# Tuning the band gap of TaSbO5 (Amm2) by strain along [010] under uniaxial stress

Using PBEsol in VASP, we search for the strain along [010] under uniaxial stress at which TaSbO5 (Amm2) has a band gap of 1.21 eV, to within 0.01 eV. Calculations are available only at -2.4, -1.6, -0.8 and 0 %.

The calculation at -0.8 %, the starting point, gives 1.25 eV. This is above the target, and a single run does not show which way to move, so a second run is made at -2.4 %. It gives 1.34 eV. From the last two runs, a linear estimate puts the target at about -0.09 %. The closest available setting is 0 %, which gives 1.21 eV. With this, the search for 1.21 eV is complete after three runs.